# Ionisation energy across films that contain aluminium: looking for a match to the target

Among 12 films that contain aluminium, the task is to find one with an ionisation energy of 5.495 eV, within 0.030 eV. Candidates were run with HSE06@PBE in GPAW, one by one. Be aware that the structures were not relaxed with the same method. The relaxation was done earlier with PBE.

Below, each candidate is listed with its band gap as found in earlier calculations.

\begin{tabular}{lrrr}
\hline
candidate & crystal structure & film & band gap (eV) \\
\hline
Al2Ga3As5(100) & Imm2 & 8.1 Å & 1.8 \\
AlGa4P5(100) & Imm2 & 3.9 Å & 2.7 \\
Al3SbAs2(11-20) & P3m1 & 8.3 Å & 1.5 \\
AlBPN(11-20) & P3m1 & 9.5 Å & 2.4 \\
AlInSbN3(100) & – & 10 Å, Sb at the surface & 2.7 \\
AlN(11-20) & wurtzite & 7.8 Å & 3.9 \\
AlGa5As6(010) & Cm & 12.2 Å & 1.6 \\
GaAlP2(11-20) & R3m & 11.7 Å & 1.9 \\
AlGa2SbAs2(100) & I-4m2 & 8.4 Å & 1.4 \\
Al4N3F3(100) & C2 & 16.4 Å & 2.9 \\
Al2GaIn2P5(010) & Cm & 6.0 Å & 1.3 \\
Al3GaAs3P(010) & Cm & 8.0 Å & 1.9 \\
\hline
\end{tabular}

Within films that contain aluminium, the band gap and the ionisation energy have mostly risen together in earlier results: a larger band gap, a higher ionisation energy. That helps decide where to look. Starting with Al4N3F3(100), the calculated ionisation energy is 5.704 eV. Too high, so we looked for a smaller band gap. The choice is AlBPN(11-20), whose band gap is 2.4 eV, and the result is 5.484 eV. The search is finished: this is the crystal that was sought, found after two runs.